At which biaxial strain in the (111) plane does the volume per atom of CsPbCl3 (cubic perovskite) reach 35.164 Å³, within 0.030 Å³? Calculations with PBEsol in Quantum ESPRESSO 7.5 answer this. Values are available at -1.6, -0.8, 0, +0.8 and +1.6 %. Other settings have no entries.

We start at 0 %. This gives 35.323 Å³.

Because stretching a crystal usually gives it more volume, a value that is too high calls for a move to -0.8 %. The run with -0.8 % gives 35.152 Å³.

This is within the tolerance. The search ends here.